The volume per atom of Ca4Sb2O (I4/mmm) should come to 24.936 Å³ (tolerance 0.040 Å³). The biaxial strain in the (001) plane is varied, and each setting is calculated with PBEsol in VASP. The available settings are -0.8, 0, +0.8 and +1.6 %, and no others can be run.

Run 1, at +1.6 %, yields 25.478 Å³.

Stretching a crystal usually gives it more volume. With the value too high, that points to 0 % as the next setting. Result: 24.914 Å³. This meets the target of 24.936 Å³. Search ends.